This example asks at which pressure the maximum zone-centre phonon frequency without LO shift of CdH6C2 (P2_1/c) equals 3147 cm⁻¹, to within 4 cm⁻¹. We answer it by calculations in the unnamed code with HSE06+D3(BJ). Calculations are available only at the following settings: 0, 2, 4 and 6 GPa.

The search begins at 2 GPa, where the result is 3187 cm⁻¹.

Too high, then. One result alone does not show the direction, so the next run is at 6 GPa. The result is 3234 cm⁻¹.

If we draw a straight line through the last two results, it meets the target near -1.4 GPa. We run at 0 GPa, the closest setting available, and obtain 3148 cm⁻¹.

This is within the tolerance of the target, so the search ends here.